A crystal with a chosen formation energy from among crystals that contain tungsten

We search 9 crystals that contain tungsten for one with a formation energy of -0.80 eV/atom (to within 0.02 eV/atom), calculating candidates one by one with r2SCAN+D3(BJ) in the unnamed plane-wave code. We start from the mean nearest-neighbour distance of the candidates, as found in earlier calculations.

```
candidate,mean nearest-neighbour distance (Å)
TiReW2S8 (Pmm2),2.39
WMo3Se6S2 (Cm),2.46
WSeS (P-6m2),2.46
LiWO3 (cubic perovskite),2.09
W3MoS8 (P-6m2),2.40
Hf2WMoSe3S5 (Pm),2.48
WSe2 (P6_3/mmc),2.53
NbWMo2Se8 (Pmm2),2.54
PtWTe2Se2 (P3m1),2.60
```

Earlier results for crystals that contain tungsten show that those with a larger mean nearest-neighbour distance mostly have a higher formation energy, which guides our choice among them. Starting with W3MoS8, we obtain a formation energy of -1.02 eV/atom. The value is too low, and WMo3Se6S2, having a larger mean nearest-neighbour distance of 2.46 Å, is therefore examined. It gives -0.80 eV/atom. This is the crystal we were after, which completes the search.